### Which thickness of a film with (10-10) faces gives CdO (wurtzite) the required ionisation energy

PBE+D3(BJ) calculations in SIESTA locate the thickness of a film with (10-10) faces that gives CdO (wurtzite) an ionisation energy of 5.554 eV, within 0.004 eV. Before these runs, PBEsol relaxes each crystal structure. We can run calculations only at 6.3, 9.4, 12.6 and 15.7 Å.

The first run, at 6.3 Å, gives 5.890 eV.

The search opens at the extreme end of the range, and the result there is too high. That leaves settings on one side only. We run 12.6 Å next and obtain 5.553 eV. This is close enough to 5.554 eV to meet the tolerance, so no further runs follow.